We want to find the biaxial strain in the (0001) plane at which Al4C3 (R-3m) has an electronic permittivity of 8.11, give or take 0.01. The runs use PBEsol in VASP 6.6.1. The set of settings that can be run is fixed to -1, -0.5, 0, +0.5 and +1 %.

We start at +0.5 % and get 8.15. This is too high. To find out which way the value moves, we make a second run at −0.5 % and get 8.07. Going by a straight line through the two latest results, the target should be at roughly 0.00 %. So we take 0 %, the nearest available, and obtain 8.11. This meets the target within the tolerance. The search took three runs in total.